The aim was to find the thickness of a film with (010) faces at which the mean nearest-neighbour distance of PtGe2 (Pnnm) reached 2.4770 Å, within 0.0005 Å. This was determined by calculations with PBEsol in GPAW. The runs were restricted to the following settings: 6.2, 9.3, 12.4 and 15.5 Å.

Starting at 6.2 Å, the calculation returned 2.4676 Å. The first run, at an extreme setting, had fallen short of the target. With only one direction open, 12.4 Å came next. Its result was 2.4781 Å.

The target lay between the results at 6.2 Å and 12.4 Å, so 9.3 Å, between the two, was tried next. It gave 2.4769 Å. This met the tolerance, and the search stopped after three runs.

The runs described above are listed below in the order in which they were made.

```
thickness (Å)  mean nearest-neighbour distance (Å)
6.2                                         2.4676
12.4                                        2.4781
9.3                                         2.4769
```